We search 11 crystals of two elements for a density of 5.934 g/cm³, allowing a tolerance of 0.200 g/cm³. Each candidate is treated individually with VASP at the r2SCAN+D4 level. The following table gives the known mean atomic mass for all candidates.

```
candidate,mean atomic mass (u)
TiC (rock salt),29.9
PdTe (WC type),117.0
PtTe (zinc blende),161.3
GaAs (zinc blende),72.3
GaSb (zinc blende),95.7
PtSe2 (CdI2 type),117.7
LiH (rock salt),4.0
CuI (zinc blende),95.2
GaP (zinc blende),50.3
Y2Ge3 (P-6m2),79.1
In3As (Cu3Au type),104.8
```

As earlier results for crystals of two elements show, candidates whose mean atomic mass is higher usually have a density that is higher as well. The search is steered by this trend.

The initial candidate, TiC, returns a density of 4.922 g/cm³. The result being too low, the search proceeds to GaP, whose mean atomic mass of 50.3 u is higher. It returns 4.184 g/cm³. Contrary to the rule of thumb, GaP moved the result away from the target. Evidently the mean atomic mass does not account for everything, and the search goes on. With the result too low, Y2Ge3 is selected for its higher mean atomic mass (79.1 u). Its calculated value is 5.633 g/cm³. A straight line through the last two results places the target at a mean atomic mass of about 85.1 u. Among the remaining candidates, CuI (95.2 u) comes closest and gives 5.902 g/cm³. This identifies the crystal sought, and no further candidates need to be examined.